For GaFe4Os2Sn (Amm2), the mean nearest-neighbour distance is to be brought to 2.5437 Å, within 0.0004 Å, by varying the biaxial strain in the (010) plane. Calculations with MACE-MPA-0 in MACE 0.3.16 supply the values. Only the settings -2.4, -1.2, 0, +1.2 and +2.4 % can be computed.

Run one is made at +1.2 % and gives 2.5382 Å. The value is below the target, but the direction of change is not yet known. At +2.4 %, a second run gives 2.5276 Å. That step moved away from the target, so the search turns to −1.2 %, on the opposite side. The result is 2.5439 Å. The search ends here, after three runs. The result is within the tolerance. For exactly 2.5437 Å, interpolation between the runs suggests a setting of about −1.12 %.

Below, the same runs appear in tabular form, earliest first.

```
strain (%),mean nearest-neighbour distance (Å)
1.2,2.5382
2.4,2.5276
-1.2,2.5439
```